## PbBr2 (Cmce): setting the mean nearest-neighbour distance by changing the biaxial strain in the (001) plane

At which biaxial strain in the (001) plane does the mean nearest-neighbour distance of PbBr2 (Cmce) reach 3.0565 Å, within 0.0006 Å? Calculations with rev-vdW-DF2 in VASP answer this. Only the values -1, -0.5, +0.5 and +1 % can be sampled in the calculations.

The starting point is -0.5 %. It gives 3.0480 Å. The value is too low at this point. We moved to +1 %, since stretching a crystal usually moves its atoms apart. The new value is 3.0564 Å. This is within the tolerance of the target. The search ends here.